The biaxial strain in the (010) plane at which the in-plane stress of ZrTi9Ge6 (Amm2) reaches −4.677 GPa, within 0.400 GPa, is determined from PBEsol calculations performed with GPAW. The search was confined to the discrete settings -1.6, -0.8, +0.8 and +1.6 %.

The first run, at +1.6 %, gives 3.986 GPa. Because more stretching needs more tensile stress and the current value was too high, −0.8 % was chosen for the next run, giving −2.244 GPa. Linear estimation based on the last two runs gives a setting of about −1.74 %. The run at −1.6 %, the closest available, results in −4.657 GPa. This satisfies the target of −4.677 GPa: at −1.6 %, a value of −4.657 GPa is obtained after three runs.